Among 8 crystals that contain indium, the workflow seeks one with a mean nearest-neighbour distance within 0.0400 Å of 2.6829 Å, calculating the mean nearest-neighbour distance with PET-MAD-S 1.6 in UPET 0.3.1 for one candidate at a time.

The mean atomic mass of each candidate is already known:

| candidate | structure | mean atomic mass (u) |
|---|---|---|
| Al4InBN6 | P3m1 | 26.5 |
| AlIn2B3N6 | P31m | 31.1 |
| Al2In2As3P | Pmm2 | 67.4 |
| Al2In2BiAs3 | Pm | 89.7 |
| In5Sn7 | I4mm | 117.1 |
| AlInAsP | P3m1 | 61.9 |
| NaInO | P4/mmm | 51.3 |
| KIn3Sb2Te2 | P-4m2 | 110.3 |

The choice is guided by earlier results for crystals that contain indium: a higher mean atomic mass there mostly comes with a larger mean nearest-neighbour distance.

Starting with AlIn2B3N6, the result is 1.6845 Å.

Since the value is too low, the next candidate is KIn3Sb2Te2, whose mean atomic mass is higher (110.3 u). Result: 2.9019 Å.

Linear estimate: mean atomic mass of about 96.1 u. Nearest remaining candidate: Al2In2BiAs3 (89.7 u), giving 2.5377 Å.

After three runs, the search stops with no crystal found. The results and the guiding rule place the required mean atomic mass between 89.7 u and 110.3 u. None of the remaining candidates lies there, and the nearest value obtained is 2.5377 Å, for Al2In2BiAs3.